### Searching films with (110) faces that contain niobium for a target density of states near the Fermi level

The aim was to find, among 12 films with (110) faces that contain niobium, a crystal with a density of states near the Fermi level of 1.4 states/eV per atom within 0.1 states/eV per atom. Calculations used PBE in GPAW, one candidate after another. For each candidate, the mean nearest-neighbour distance is known from earlier calculations, as shown in the following table.

```
candidate,crystal structure,film,mean nearest-neighbour distance (Å)
Nb(110),bcc,18.7 Å,2.8168
Ta2Nb3(110),–,"12 Å, Ta at the surface",2.7997
NbAlRu2(110),Heusler,8.7 Å,2.5978
Nb3W(110),Fm-3m,9.2 Å,2.7338
TaNbC2(110),P4/mmm,9.0 Å,2.1419
Nb3V2(110),–,"12 Å, V at the surface",2.6448
NbMo(110),–,"9 Å, Nb at the surface",2.7300
TiNbGe4(110),F222,8.7 Å,2.6083
Nb2V3B5(110),–,"8 Å, Nb at the surface",2.1393
Nb3Mn2(110),–,"12 Å, Mn at the surface",2.6690
Ta2NbC3(110),I4/mmm,6.7 Å,2.1579
NbMn2Al(110),Heusler,6.4 Å,2.5780
```

Earlier results for films with (110) faces that contain niobium show that those with a larger mean nearest-neighbour distance mostly have a higher density of states near the Fermi level. We used this to guide the choice. The first candidate is NbMn2Al(110). Its density of states near the Fermi level is 0.9 states/eV per atom. The value is too low. The next candidate, Nb(110), has a larger mean nearest-neighbour distance of 2.8168 Å and gives 1.4 states/eV per atom. It is therefore the crystal we were looking for. The search took two runs.